## Searching crystals of space group P2/m for a target Debye temperature

Among 11 crystals of space group P2/m, one with a Debye temperature of 454 K, within 10 K, is sought. Candidates are calculated one at a time with PET-OMat-S in UPET. The following values of mean nearest-neighbour distance for the candidates come from earlier calculations.

```
candidate,mean nearest-neighbour distance (Å)
TaNbW2C4,2.203
Zr7HfN8,2.281
CdAuPdPt,2.859
CaLuScTe2Se2,2.818
MnFe2Co,2.440
HfTi2MoC4,2.185
Co5Cu,2.459
ZrHf3O8,2.098
CoNiPd2,2.629
Zr2Hf3CrN6,2.212
Co4NiCu2Ru,2.517
```

Among crystals of space group P2/m, a larger mean nearest-neighbour distance mostly goes with a lower Debye temperature, according to earlier results. The choice of candidate follows this.

Calculated first, Co4NiCu2Ru gives a Debye temperature of 422 K. That is too low, so a crystal with a smaller mean nearest-neighbour distance comes next: Co5Cu, with 2.459 Å. It gives 453 K. This crystal is the one that was looked for, so the search ends here.